Candidates from crystals of space group I4mm with a target elastic constant C11

One candidate at a time, the elastic constant C11 of 11 crystals of space group I4mm is calculated with PBEsol in the unnamed code until one comes to 108.5 GPa, within 8.0 GPa. Previously calculated volume per atom for each candidate:

| candidate | volume per atom (Å³) |
|---|---|
| Sr2Ca2BiSbO | 27.40 |
| BaAl2AuGe | 21.80 |
| Al3NiRu | 13.02 |
| TiAlAg | 15.93 |
| HfTi2N2O | 10.21 |
| KNa2AuO2 | 18.14 |
| SrMg2ZnIn | 25.34 |
| LaGa3Rh | 19.28 |
| VSiGe | 13.38 |
| AlNiCu | 11.70 |
| KNa2AgO2 | 18.17 |

For crystals of space group I4mm, previous results link a larger volume per atom to a lower elastic constant C11 in most cases, which informs the next choice.

1. For Sr2Ca2BiSbO, the first candidate, the elastic constant C11 comes out as 94.6 GPa.
2. Too low. The next choice is SrMg2ZnIn, whose volume per atom is smaller at 25.34 Å³. It yields 41.6 GPa.
3. Against expectation, SrMg2ZnIn moved the result away from the target. The volume per atom is a rough guide only. Since the value is below the target, a candidate with a smaller volume per atom follows: BaAl2AuGe, at 21.80 Å³. Result: 110.6 GPa.

This is the crystal sought, and the search ends.